The aim is to find the pressure at which the volume per atom of Co4RuSi10 (C2/m) comes to 12.6 Å³, within 0.1 Å³, using PBE calculations in VASP 6.6.1. Calculations can be carried out only at the following settings: 0, 2, 4 and 8 GPa.

A first run at 0 GPa yields 13.2 Å³.

At this stage the value is too high. Given that pressure lowers the volume per atom, 4 GPa is the setting to try next, and it gives 12.9 Å³.

Next, a linear estimate through the last two runs gives about 8.0 GPa, so the run is made at 8 GPa, the nearest available. It gives 12.6 Å³.

The search is complete, since this value is within the tolerance.